The aim is to find the share of In replaced by Ga that gives InN (wurtzite) a lattice parameter c of 5.42 Å, within 0.03 Å. This is worked out with a series of calculations using PBEsol in VASP. The possible settings are 0, 16.7, 50, 83.3 and 100 %. Runs at other values are not an option.

The first run, at 100 %, gives 5.18 Å. The opening run sat at one end of the range of settings, and its value was too low. With only one direction left to explore, we move to 83.3 %, which produces 5.26 Å. Drawing a straight line through the last two results puts the target near 50 %. We take 50 %, the closest setting on offer, and get 5.43 Å. This meets the target of 5.42 Å within the tolerance, so no further runs are needed. In all, the search took three runs.